**The pressure at which GaInAsP (P3m1) reaches a target band gap**

At which pressure does the band gap of GaInAsP (P3m1) come to 0.74 eV, within 0.01 eV? We determine this with HSE06+D3(BJ) in VASP 6.6.1. For the structures, we rely on a prior relaxation with PBEsol. Calculations are possible at 0, 1, 2, 3 and 4 GPa and at no intermediate or further settings.

A first calculation at 0 GPa gives 0.66 eV. A first result below the target at the outermost setting leaves only one direction open. The search therefore turns to 2 GPa and finds 0.79 eV. From a linear estimate through the last two runs, the target lies at about 1.2 GPa. The closest setting we can use is 1 GPa, which gives 0.73 eV. The result meets the target within the tolerance, and the search stops after three runs.